## Exercise: finding a wanted surface energy among films that contain magnesium

The task is to find, among 17 films that contain magnesium, a crystal with a surface energy of 2.01 J/m², within 0.07 J/m². The surface energy is computed for one candidate after another, using PBEsol in Quantum ESPRESSO 7.5.

Earlier calculations give the mean nearest-neighbour distance of each candidate. The table below lists these values.

| candidate | crystal structure | film | mean nearest-neighbour distance (Å) |
|---|---|---|---|
| Mg3P2(111) | Pn-3m | 13.8 Å | 2.545 |
| MgGeO3(001) | Pnma | 7.4 Å | 1.900 |
| MgSiN2(11-20) | R3m | 9.2 Å | 1.769 |
| MgTiO3(0001) | R-3 | 4.6 Å | 1.899 |
| Mg3ZnO4(11-20) | R-3m | 6.0 Å | 1.997 |
| Li5Mg(11-20) | P-6m2 | 6.1 Å | 2.962 |
| MgZr2O5(001) | Cmcm | 15.6 Å | 1.986 |
| MgHgS2(110) | P4/mmm | 10.7 Å | 2.612 |
| MgO(10-10) | P6_3/mmc | 9.1 Å | 1.989 |
| Mg3Cu5(010) | Amm2 | 12.0 Å | 2.534 |
| MgZnCdTe3(10-10) | P6_3mc | 11.6 Å | 2.690 |
| MgSc2V2Cd(100) | Cmmm | 3.8 Å | 2.484 |
| MgCd4Te2Se3(11-20) | R3m | 6.6 Å | 2.620 |
| Mg4ZnO5(100) | C2/m | 8.6 Å | 1.964 |
| MgGaN(100) | P4/nmm | 4.8 Å | 1.916 |
| SrMgO2(001) | Pnma | 16.3 Å | 2.112 |
| MgHf2O5(010) | Cmcm | 10.3 Å | 1.978 |

We can use a trend found in earlier results for films that contain magnesium. In these crystals, the surface energy is mostly lower where the mean nearest-neighbour distance is larger. That guides our choice.

Step 1: calculate MgSc2V2Cd(100). The result is 1.26 J/m². That value is too low. A smaller mean nearest-neighbour distance should help, so we try Mg3ZnO4(11-20) (1.997 Å). The result is 2.05 J/m². That is close enough to 2.01 J/m². This crystal is our answer.